For HfW (CsCl type), the density depends on the biaxial strain in the (110) plane. The aim is to find the setting that gives 16.602 g/cm³ within a tolerance of 0.020 g/cm³, and PBEsol calculations in VASP are used for this. Calculations can be carried out at the following settings only: 0, +0.8, +1.6 and +2.4 %.

A first run is made at 0 %, and a value of 16.830 g/cm³ is obtained. It is known that stretching a crystal usually lowers its density. With the current value too high, the setting is therefore moved to +1.6 %, and 16.591 g/cm³ is obtained. The result agrees with the target within the tolerance, so the search is stopped after two runs.